# Which biaxial strain in the (0001) plane puts the volume per atom of TiMoS4 (P-3m1) where we want it

We want the biaxial strain in the (0001) plane at which TiMoS4 (P-3m1) has a volume per atom of 18.584 Å³, give or take 0.060 Å³. The runs below use PBE+D3(BJ) in GPAW. The choice is limited to -1.5, 0, +1.5 and +3 %, so any answer has to be one of those.

At 0 % the result is 17.737 Å³. At this point the result is too low. The physics helps here: stretching a crystal usually gives it more volume. So +1.5 % is the sensible next step, and it returns 18.174 Å³.

The linear estimate through the last two runs is about +2.9 %. Running the nearest setting, +3 %, gives 18.581 Å³. The result is within the tolerance around the target, which ends the search after three runs.